## Dependence of the density of InP (zinc blende) on pressure

For InP (zinc blende), the pressure is varied until the density is within 0.02 g/cm³ of 4.79 g/cm³. All runs use GFN1-xTB in tblite. Calculations are available only at 0, 2, 4 and 6 GPa.

The search starts at 6 GPa, which gives 4.88 g/cm³. 2 GPa is chosen next. The value so far is too high, and pressure raises the density. The run with 2 GPa gives 4.67 g/cm³.

From the last two points, a straight line predicts the target at about 4.3 GPa. Running at 4 GPa, the nearest available value, gives 4.78 g/cm³. This is within the tolerance, and the search ends.